### PbS (rock salt): solving for the pressure that yields a given Poisson's ratio

The question here is at which pressure the Poisson's ratio of PbS (rock salt) reaches 0.281, within 0.001. We answer it with LDA calculations in Quantum ESPRESSO 7.5. You can choose from 0, 1, 2 and 3 GPa. Other settings cannot be run.

The first run, at 3 GPa, gives 0.294.

With the first run at the end of the range already too high, every remaining candidate lies on one side. The workflow picks 1 GPa and obtains 0.281.

That is close enough to 0.281, and the search ends after two runs.